The thickness of a film with (101) faces is adjusted until the ionisation energy of Mg4SiGe (P4/mmm) lies within 0.010 eV of 3.541 eV. Each run uses LDA as implemented in the unnamed code. Runs could be carried out at 3.6, 7.2, 10.9 and 14.5 Å and at no other setting.

Starting at 10.9 Å, the calculation returns 3.475 eV.

The first value falls below the target. A second run at 14.5 Å is needed to find the direction, and it gives 3.442 eV.

The search must go the other way. The run at 3.6 Å gives 3.679 eV.

The target falls between the values obtained at 3.6 Å and 10.9 Å. A run at 7.2 Å, which lies in between, gives 3.547 eV.

The target was 3.541 eV, and this result lies within the tolerance. The search therefore ends.